So we have 11 crystals of space group Pnma that contain silicon to pick from. Target mean nearest-neighbour distance: 2.423 Å, tolerance 0.020 Å. Calculations are MACE-MPA-0 in MACE 0.3.16, one crystal at a time. We don't have to calculate the mean atomic mass. It's already known for every candidate:

```
candidate  mean atomic mass (u)
Al2SiO5                      20
NiSi                         43
SrCaSi                       52
SrSi                         58
Ni2Si                        48
MnNiSi                       47
TaSi                        105
TiPtSi                       90
HfTaSi                      129
MoSiGe                       66
TaIrSi                      134
```

In crystals of space group Pnma that contain silicon, earlier results link the two. A higher mean atomic mass mostly means a larger mean nearest-neighbour distance. We let that steer the choice.

Start with SrCaSi. It comes out at 3.101 Å. That's above the target. We go for a lower mean atomic mass: Al2SiO5, with 20 u. Result: 1.693 Å. A linear estimate from the last two results says: mean atomic mass near 37 u. The nearest candidate left is NiSi, with 43 u. Result: 2.283 Å. Linear estimate: a mean atomic mass of about 48 u. Closest remaining: Ni2Si, at 48 u. Value: 2.326 Å. Here is where the search stands after four runs. Going by the results and the rule that guided us, the crystal we want should have a mean atomic mass between 48 u and 52 u. No candidate left to try sits in that window. The closest result was for Ni2Si, with 2.326 Å.